Among 14 crystals that contain niobium, we looked for a crystal whose band gap came to 4.15 eV, to within 0.20 eV, running HSE06 in VASP for one candidate at a time. Before any of this, the crystal structures had been relaxed with PBEsol.

We already had the mean atomic mass for each candidate, as the table below shows.

\begin{tabular}{lrr}
\hline
candidate & structure & mean atomic mass (u) \\
\hline
TaNb3N4 & C2 & 64.46 \\
Ba2NbRuO6 & P4/mmm & 56.46 \\
TiNbV2O8 & Pm & 30.89 \\
Ta2Nb3P5 & P-6m2 & 79.55 \\
NbPO5 & P4/nmm & 29.12 \\
TaNb3As2P2 & Pmm2 & 83.93 \\
Li2NbBiO6 & C2/m & 41.18 \\
NbN & rock salt & 53.46 \\
TaNbAs2 & Imm2 & 105.92 \\
KNbO3 & Amm2 & 36.00 \\
TaNbCr2O8 & Imm2 & 42.15 \\
NbAlO4 & P2\_1 & 30.65 \\
Sc2TaNbO8 & P1 & 40.98 \\
NbAg3O4 & C2/c & 60.06 \\
\hline
\end{tabular}

We relied on a trend from earlier results for crystals that contain niobium: a higher mean atomic mass mostly came with a smaller band gap.

1. We started with NbAg3O4, which gave 2.02 eV.
2. The value was too low. Next came KNbO3, a crystal with a lower mean atomic mass (36.00 u), and it gave 3.31 eV.
3. That was too low, so the next crystal had a lower mean atomic mass. It was NbPO5, with 29.12 u, and it gave 4.89 eV.
4. Going by a straight line through the two latest results, we wanted a mean atomic mass near 32.34 u. That pointed to TiNbV2O8, with 30.89 u, which gave 0.00 eV.
5. It was too low, so we went for a crystal with a lower mean atomic mass. That was NbAlO4, at 30.65 u, and it came out at 4.07 eV.

This was the crystal we wanted, so we stopped there.